Calculations with PBEint in GPAW 26.7.0, performed for one candidate at a time, were used to find which of 13 crystals of two elements has a density of 7.159 g/cm³, within 0.200 g/cm³. Known values of the mean atomic mass for all candidates are given in the following table.

| candidate | structure | mean atomic mass (u) |
|---|---|---|
| AlNi | CsCl type | 42.8 |
| MnS | wurtzite | 43.5 |
| GaN | wurtzite | 41.9 |
| CuO | NiAs type | 39.8 |
| ZnS | wurtzite | 48.7 |
| SnSb | rock salt | 120.2 |
| AlN | wurtzite | 20.5 |
| LiF | rock salt | 13.0 |
| TiSe2 | CdI2 type | 68.6 |
| SnSe2 | CdI2 type | 92.2 |
| PtSe2 | CdI2 type | 117.7 |
| SiC | wurtzite | 20.0 |
| HfS2 | CdI2 type | 80.9 |

Among crystals of two elements, a higher mean atomic mass has mostly gone with a higher density in earlier results. The search was guided by this relation.

We began with ZnS, whose density comes out as 4.132 g/cm³. The result falls short of the target. Moving to a higher mean atomic mass, we calculated SnSe2 (92.2 u) and obtained 5.356 g/cm³. Being too low, the value calls for a higher mean atomic mass. For SnSb, with 120.2 u, the result is 7.080 g/cm³. Accordingly, this is the crystal being sought, found after three runs.